We seek the biaxial strain in the (100) plane at which the volume per atom of Ta2O5 (Cmmm) equals 13.981 Å³ to within 0.030 Å³. The calculations use PBEsol as implemented in the unnamed plane-wave code. Runs are limited to 0, +1.2, +2.4 and +3.6 %, and no intermediate settings are available.

At +2.4 %, the starting point, the result is 14.201 Å³.

Physically, stretching a crystal usually gives it more volume. As the value so far is too high, the next run was made with +1.2 %, which yields 13.985 Å³.

With this, the target of 13.981 Å³ is met within the tolerance, and the search stops here.